A target minimum direct gap among crystals of space group P2_1/c

Which of 10 crystals of space group P2_1/c has a minimum direct gap of 2.6 eV, within 0.1 eV? To answer this, HSE06@PBE calculations are run in GPAW on one candidate after another. All structures entering these calculations had previously been relaxed with PBEsol. The following table gives the mean atomic mass of each candidate, which is known beforehand.

```
candidate  mean atomic mass (u)
HfSiO4                    45.10
CsInTe3                  126.11
KLa2TaO6                  59.39
NbAlO4                    30.65
SnSiO4                    35.13
CsInSe3                   96.93
SiGeO4                    27.45
RbAuCl4                   70.71
BiSbO4                    65.79
CaLa2ZrO6                 50.51
```

Earlier results for crystals of space group P2_1/c indicate that a higher mean atomic mass mostly goes together with a smaller minimum direct gap. The choice of candidates was based on this.

The first candidate is CaLa2ZrO6, and its minimum direct gap comes out as 5.2 eV. As this is above the target, the next candidate is CsInSe3, whose mean atomic mass of 96.93 u is higher. Its calculation yields 2.4 eV. As this is below the target, the next candidate is BiSbO4, whose mean atomic mass of 65.79 u is lower. Its calculation yields 2.6 eV. This value meets the target within the tolerance, so this crystal is the one being looked for.